# Matching a wanted longitudinal speed of sound across crystals that contain iron

Which of 12 crystals that contain iron has a longitudinal speed of sound of 6.9 km/s within 0.1 km/s? Longitudinal speed of sound is calculated one candidate at a time with MACE-MPA-0 in MACE.

Known mean atomic mass of each candidate:

```json
[
  {"candidate": "TaFeO4", "structure": "I-4m2", "mean atomic mass (u)": 50.1},
  {"candidate": "Mn3Fe5", "structure": "Im-3m", "mean atomic mass (u)": 55.5},
  {"candidate": "MnFe2CoB2", "structure": "Fmm2", "mean atomic mass (u)": 41.2},
  {"candidate": "Al3Fe", "structure": "Cu3Au type", "mean atomic mass (u)": 34.2},
  {"candidate": "Fe3Ni5Pt3Ir", "structure": "Pmmm", "mean atomic mass (u)": 103.2},
  {"candidate": "MnFeNi6", "structure": "Fm-3m", "mean atomic mass (u)": 57.9},
  {"candidate": "FePdPt2", "structure": "Pmmm", "mean atomic mass (u)": 138.1},
  {"candidate": "Fe3Ni2AgPt6", "structure": "C2/m", "mean atomic mass (u)": 130.3},
  {"candidate": "MgFeTe2", "structure": "P-4m2", "mean atomic mass (u)": 83.8},
  {"candidate": "FeCo2Ni", "structure": "P4/mmm", "mean atomic mass (u)": 58.1},
  {"candidate": "FePdSi2", "structure": "P2_1", "mean atomic mass (u)": 54.6},
  {"candidate": "Fe3Ni2", "structure": "C2/m", "mean atomic mass (u)": 57.0}
]
```

In earlier results for crystals that contain iron, mean atomic masses and longitudinal speeds of sound mostly move in opposite directions: a higher mean atomic mass usually means a lower longitudinal speed of sound. This guides the choice.

1. First candidate: FeCo2Ni, 5.7 km/s.
2. Since the result falls short, the next pick has a lower mean atomic mass: MnFe2CoB2 at 41.2 u, yielding 6.9 km/s.

Close enough to 6.9 km/s, so this is the crystal sought.